# Screening films that contain iron by surface energy

Among 12 films that contain iron, the one with a surface energy of 3.932 J/m², within 0.070 J/m², is sought. The surface energy is calculated for one candidate at a time, with PBEsol in VASP. The mean nearest-neighbour distance of each candidate is known from earlier calculations. The values are listed below.

\begin{tabular}{lrrr}
\hline
candidate & crystal structure & film & mean nearest-neighbour distance (Å) \\
\hline
MnFe2(001) & Fmmm & 17.8 Å & 2.387 \\
FePd3(111) & Cu3Au type & 8.8 Å & 2.604 \\
Al2FeIr(110) & Heusler & 4.1 Å & 2.570 \\
FeB4(010) & Pnnm & 7.9 Å & 1.740 \\
FeNiPt2(110) & Pmmm & 8.6 Å & 2.582 \\
AlFe2Co(110) & P4/mmm & 5.7 Å & 2.395 \\
CrFeAs(100) & P4/nmm & 3.6 Å & 2.338 \\
FeCo4(001) & C2/m & 5.3 Å & 2.380 \\
Fe2Ni3(100) & C2/m & 7.1 Å & 2.395 \\
Fe3NiP2(100) & Pmn2\_1 & 5.3 Å & 2.208 \\
FeB(001) & Cmcm & 5.9 Å & 1.918 \\
MnGaFeBi(100) & Pmn2\_1 & 6.2 Å & 2.532 \\
\hline
\end{tabular}

It has been found for films that contain iron that, where the mean nearest-neighbour distance is larger, the surface energy is mostly lower. This guides the search. The search begins with Al2FeIr(110). It gives 2.292 J/m². The value is too low. The next candidate, FeB(001), has a smaller mean nearest-neighbour distance (1.918 Å). For it, 3.470 J/m² is obtained. The result is too low. A smaller mean nearest-neighbour distance is therefore sought. FeB4(010) is chosen (1.740 Å), and it gives 3.950 J/m². This crystal meets the requirement. The search is finished after three runs.